Candidate search for a given substitution energy among chlorine-doped crystals that contain nitrogen

13 chlorine-doped crystals that contain nitrogen are candidates. Goal: substitution energy 1.6 eV within 0.2 eV. The substitution energy of each is computed in turn with PET-MAD-S 1.6 in UPET 0.3.1.

The table below lists the change in volume per atom of every candidate, taken from earlier calculations.

```
candidate,crystal structure,defect,change in volume (%)
TaNb2CN2,P3m1,"Cl-doped, cell of 24 atoms",2.580
InN,wurtzite,"Cl-doped, cell of 36 atoms",3.156
Zr2SN2,C2/m,"Cl-doped, +2.4% biaxial strain in the (11-20) plane, cell of 35 atoms",0.318
Nb2WCN2,P3m1,"Cl-doped, cell of 24 atoms",2.977
CuPN2,I-42d,"Cl-doped, cell of 32 atoms",5.924
HfTi2N3,P-3m1,"Cl-doped, cell of 24 atoms",4.852
Nb5C2N3,P-6m2,"Cl-doped, cell of 40 atoms",1.465
Hf2TiCN2,P3m1,"Cl-doped, cell of 24 atoms",3.488
WMoN2,P3m1,"Cl-doped, cell of 32 atoms",3.410
ZrHf2CN2,P3m1,"Cl-doped, cell of 24 atoms",2.933
TaNbCN,R3m,"Cl-doped, cell of 28 atoms",3.203
W2MoN3,R32,"Cl-doped, cell of 24 atoms",5.527
WN,WC type,"Cl-doped, cell of 36 atoms",3.629
```

For chlorine-doped crystals that contain nitrogen, earlier results indicate that changes in volume per atom and substitution energies mostly rise together. Candidates are chosen accordingly.

First candidate: Cl-doped CuPN2. Its substitution energy is 3.1 eV. A candidate with a smaller change in volume per atom should bring the value down. The next one is Cl-doped WN, whose change in volume per atom is 3.629 %, and it gives 5.0 eV. The result for Cl-doped WN moved away from the target, against the rule of thumb. Change in volume per atom is not all that counts. The search continues. A candidate with a smaller change in volume per atom should bring the value down. The next one is Cl-doped Nb5C2N3, whose change in volume per atom is 1.465 %, and it gives 0.5 eV. By a linear estimate from the last two results, the target lies at about 1.994 % in change in volume per atom. Next is Cl-doped TaNb2CN2 (2.580 %): 1.6 eV. This is the crystal that was sought. The search ends.